# Finding the pressure that gives HfO2 (P2_1/c) a target minimum direct gap

The question is which pressure brings the minimum direct gap of HfO2 (P2_1/c) to 4.444 eV within 0.020 eV. I calculate this with PBEsol in Quantum ESPRESSO. I could only run the calculations at 0, 2.5, 5 and 7.5 GPa.

At 0 GPa, the first result is 4.093 eV. The first run uses the setting at one end of the range and gives a value that is too low. Only settings on one side remain, so 2.5 GPa comes next. It gives 4.165 eV. The direction was right, the step too small. At 7.5 GPa, further on, I get 4.457 eV. It meets the target of 4.444 eV within the tolerance, so I made no further runs. By interpolation between the runs, the value would be exactly 4.444 eV at about 7.28 GPa.